**Finding the biaxial strain in the (001) plane that gives ZrTi2Pb3O9 (Pmm2) a chosen density**

We want the biaxial strain in the (001) plane at which ZrTi2Pb3O9 (Pmm2) has a density of 7.401 g/cm³. A deviation of up to 0.008 g/cm³ is acceptable. The calculations use PBE in VASP 6.6.1. Only the settings -0.8, 0, +0.8 and +1.6 % are open to us.

First run: at 0 %, the result is 7.345 g/cm³. The value lies below the target. One point does not fix the direction. So we try −0.8 % next, which gives 7.296 g/cm³. Draw a straight line through the last two results. It meets the target near +0.91 %. We run the nearest setting, +0.8 %, and get 7.405 g/cm³. This falls within the tolerance. No further runs are needed.

Below, each run appears once, in the order in which it was made.

```
strain (%)  density (g/cm³)
0                     7.345
−0.8                  7.296
0.8                   7.405
```